The task is to find a share of Al replaced by In for NbAl3 (I4/mmm). At that share of Al replaced by In, the lattice parameter a should be 3.846 Å, within 0.001 Å. Calculations with r2SCAN in the unnamed code answer this. The settings at which a calculation may be performed are restricted to 0, 2.08, 3.7 and 6.67 %.

A first calculation at 0 % gives 3.834 Å. The first run used a setting at one end of the range. Its result was too low. Only settings on one side remain. The next run uses 2.08 %. It gives 3.841 Å.

A linear estimate puts the target near 3.6 %. The nearest setting available is 3.7 %. There the result is 3.846 Å. The value is close enough to the target. No further runs are needed.